Search over strain along [001] under uniaxial stress for TiAl (P4/mmm). Goal: volume per atom = 16.129 Å³ within 0.004 Å³. Runs: MACE-MPA-0, MACE. Runs are available only at -1, -0.5, 0, +0.5 and +1 %.

First run at +0.5 % gives 16.169 Å³. The result is too high, and stretching a crystal usually gives it more volume. That points to 0 %, which was run next and gives 16.148 Å³. A line through the last two results gives about -0.45 %. Nearest setting is -0.5 %, result 16.127 Å³. The result is close enough to 16.129 Å³. Search ends.

For reference, the runs in the order performed:

```
strain (%)  volume per atom (Å³)
0.5                       16.169
0                         16.148
-0.5                      16.127
```